Which of 12 crystals of space group I4/mmm that contain oxygen has a band gap of 0.921 eV, within 0.100 eV? The band gap is calculated for one candidate at a time, with HSEsol in the unnamed code. All geometries had been relaxed with PBEsol prior to the calculations reported here.

The known values of the mean atomic mass for all candidates are as follows.

| candidate | mean atomic mass (u) |
|---|---|
| Ba3In2O6 | 67.06 |
| Nd2CuO4 | 59.43 |
| Ba2Hg3As2O2 | 117.59 |
| Ba2Mn3As2O2 | 69.04 |
| Ba3Bi2O6 | 84.18 |
| Ba3Au2O6 | 81.99 |
| KLiO | 20.68 |
| Li3SbO4 | 25.82 |
| Ba2Ca3As2O2 | 64.08 |
| Ba3Sc2O6 | 54.35 |
| Ba2Zn3As2O2 | 72.52 |
| Mg3Zn2O5 | 28.37 |

Among crystals of space group I4/mmm that contain oxygen, a higher mean atomic mass mostly goes with a smaller band gap, according to earlier results. The search uses this to choose the next candidate. The search begins with Mg3Zn2O5. Its band gap is 3.991 eV. Since the value is too high, we turn to Ba3Bi2O6, with a higher mean atomic mass of 84.18 u. The result is 0.947 eV. This crystal is the one that was looked for, and the search ends here.